Calculations with PBEsol in GPAW, one candidate at a time, look for an effective hole mass of 0.66 mₑ within 0.05 mₑ among 11 crystals of space group Cm.

Known band gaps of the candidates, taken from earlier calculations, are listed below.

| candidate | band gap (eV) |
|---|---|
| Al5Sb3AsP | 0.735 |
| Cd6Te2SeS3 | 0.502 |
| Mg2CdHgTe4 | 1.012 |
| Mg2ZnHgS4 | 1.559 |
| SiGe3Sn2N8 | 1.153 |
| ZrSnPb2O6 | 2.478 |
| ZrSiN2O | 2.765 |
| ScAlGaInS6 | 1.364 |
| Al2Ga5InAs8 | 0.388 |
| ZrHf2TiO8 | 2.940 |
| Mg2ZnCdS4 | 2.036 |

Among crystals of space group Cm, those with a larger band gap have mostly had a larger effective hole mass in earlier results, which guides the search.

Candidate 1 is Cd6Te2SeS3, with an effective hole mass of 0.20 mₑ.

Since the target is undershot, the next candidate is Mg2CdHgTe4, whose band gap is larger at 1.012 eV, and it returns 0.24 mₑ.

Since the result falls short, the next pick has a larger band gap: Mg2ZnHgS4 at 1.559 eV, yielding 0.61 mₑ.

This crystal is the one looked for, and the search ends here.